To find the biaxial strain in the (100) plane that brings the density of Mg4ZnCdAs4 (Pm) to 4.733 g/cm³, within a tolerance of 0.006 g/cm³, a sequence of PET-OMat-S+D3(BJ) calculations was run with UPET 0.3.1. Only the settings -1.5, -1, -0.5 and 0 % are accessible to the calculations, which restricts the comparison to these points.

At 0 %, the initial calculation yields 4.694 g/cm³. The result so far was too low, and since stretching a crystal usually lowers its density, the next run used -1 %, which gave 4.749 g/cm³. Drawing a straight line through the last two points suggests roughly -0.71 %, so the run is made at the nearest setting, -0.5 %, which yields 4.721 g/cm³. The target of 4.733 g/cm³ falls between the results for -1 % and -0.5 %, two neighbouring settings, and since neither is within the tolerance, the search concluded without a match. The closest result is that of -0.5 %, at 4.721 g/cm³, while a straight line between the two points meets the target at about -0.71 %.